Calculations with PET-OMat-S in UPET are used to determine the thickness of a film with (11-20) faces at which Ga2In2AsN3 (R3m) attains a mean nearest-neighbour distance of 2.029 Å, to within 0.002 Å. The search is confined to the settings 3.5, 5.3, 7.1 and 8.9 Å, since these are the only ones at which a run can be made.

We begin at 3.5 Å, where the calculation gives 1.986 Å. Since the first run used a boundary setting and fell short of the target, there was no choice about the direction in which to proceed. The following run, with 7.1 Å, gave 2.035 Å. Since the target falls between the values found at 3.5 Å and 7.1 Å, we try 5.3 Å, which lies between them, and obtain 2.029 Å. That is close enough to 2.029 Å, so no further run is needed.

The runs described above are collected in the following table in the order in which they were carried out.

| thickness (Å) | mean nearest-neighbour distance (Å) |
|---|---|
| 3.5 | 1.986 |
| 7.1 | 2.035 |
| 5.3 | 2.029 |